Goal: find which of 13 crystals of space group I-42m has a band gap of 0.465 eV, within 0.100 eV. Candidates are calculated one at a time with vdW-DF-cx in SIESTA. The table lists the formation energy of each candidate as obtained in earlier calculations.

| candidate | formation energy (eV/atom) |
|---|---|
| Rb3TaO8 | -1.688 |
| ZnCu2PbSe4 | -0.223 |
| TiZnCu2Se4 | -0.495 |
| Cu2ZnSnSe4 | -0.288 |
| TiZnCu2S4 | -0.905 |
| Cu2ZnSnS4 | -0.594 |
| ZrZnCu2Se4 | -0.540 |
| Ca2GaCuTe4 | -0.673 |
| Mg2GaCuTe4 | -0.467 |
| K3NbO8 | -1.670 |
| K3TaO8 | -1.678 |
| Zn2GaCuTe4 | -0.228 |
| Cs3TaO8 | -1.734 |

Earlier results for crystals of space group I-42m show that those with a higher formation energy mostly have a smaller band gap. This guides the choice. The first calculation, for Cu2ZnSnSe4, gives 0.000 eV. This is too low, so next is a crystal with a lower formation energy: TiZnCu2Se4, with -0.495 eV/atom. It gives 0.459 eV. That matches the target of 0.465 eV, so this crystal is the one sought. The search ends after two runs.